### Adjustment of pressure to reach a chosen maximum zone-centre phonon frequency without LO shift for Cd2TeSe (P3m1)

At which pressure the maximum zone-centre phonon frequency without LO shift of Cd2TeSe (P3m1) reaches 189.32 cm⁻¹, within 2.00 cm⁻¹, is determined below by a series of LDA calculations in GPAW. The available runs are restricted to the settings 0, 2, 4 and 8 GPa.

Starting at 0 GPa, the calculation returns 183.71 cm⁻¹.
Because the initial run was made at the extreme setting and its value was too low, the search could continue in one direction only. At 2 GPa the value is 195.07 cm⁻¹.
Neither 0 GPa nor 2 GPa, which are neighbours among the available settings, gives a result within the tolerance, although the target of 189.32 cm⁻¹ lies between them. The nearest is 0 GPa with 183.71 cm⁻¹. Interpolating linearly, the target would be reached at about 1.0 GPa.